### A survey of single layers for a prescribed electron affinity

The aim here is to identify, among 12 single layers, a crystal whose electron affinity equals 5.0 eV within 0.1 eV. Candidates are calculated one after another with LDA in VASP 6.6.1. The candidates, together with their band gaps from earlier calculations, are listed below.

```json
[
  {"candidate": "ZrSe2", "band gap (eV)": 0.26},
  {"candidate": "GaN", "band gap (eV)": 2.44},
  {"candidate": "CdI2", "band gap (eV)": 2.33},
  {"candidate": "Bi2Te2S", "band gap (eV)": 0.86},
  {"candidate": "Mo2TeSe2S", "band gap (eV)": 1.53},
  {"candidate": "CrClO", "band gap (eV)": 0.43},
  {"candidate": "Mo2TeS3", "band gap (eV)": 1.47},
  {"candidate": "CdCl2", "band gap (eV)": 3.94},
  {"candidate": "Cd2I3Cl", "band gap (eV)": 2.10},
  {"candidate": "PtSnSe2S2", "band gap (eV)": 0.66},
  {"candidate": "BAs", "band gap (eV)": 0.72},
  {"candidate": "CdBr2", "band gap (eV)": 3.26}
]
```

In earlier results for single layers, the band gap and the electron affinity mostly move in opposite directions, those with a larger band gap having a smaller electron affinity. This serves as a guide to the choice. For Mo2TeSe2S, the first candidate, the calculation yields 3.9 eV. The result lies below the target. A candidate with a smaller band gap is therefore selected, namely ZrSe2, at 0.26 eV, and its calculation yields 5.4 eV. A linear estimate from the last two results suggests a band gap of roughly 0.60 eV. Among the candidates left, PtSnSe2S2 (0.66 eV) is nearest, and its calculation yields 4.9 eV. This crystal thus satisfies the criterion, and the search ends here.